The minimum direct gap of NaCl (rock salt) as a function of the pressure

We determine, through calculations with r2SCAN in VASP 6.6.1, the pressure at which the minimum direct gap of NaCl (rock salt) equals 6.401 eV within 0.020 eV. Because the runs could be performed only at 0, 1, 2, 3 and 4 GPa, the search for the wanted value is restricted to these settings.

A first calculation at 0 GPa gives 6.042 eV. With the first run at a limit of the range and its value too low, the search could move in one direction only. It turned next to 1 GPa, and the result was 6.189 eV. From the last two runs, a linear estimate puts the target at roughly 2.4 GPa. At 2 GPa, the closest setting available, the result is 6.328 eV. Since the last change was in the right direction but too small, we go further to 4 GPa and obtain 6.563 eV. Following a linear estimate of about 2.6 GPa from the last two runs, we take the closest available setting, 3 GPa, which gives 6.450 eV. The search ended without a match. The target of 6.401 eV lies between the results for 2 GPa and 3 GPa, which are adjacent among the available settings, yet both miss it by more than the tolerance. The nearest result is 6.450 eV, for 3 GPa, and linear interpolation places the target at about 2.6 GPa.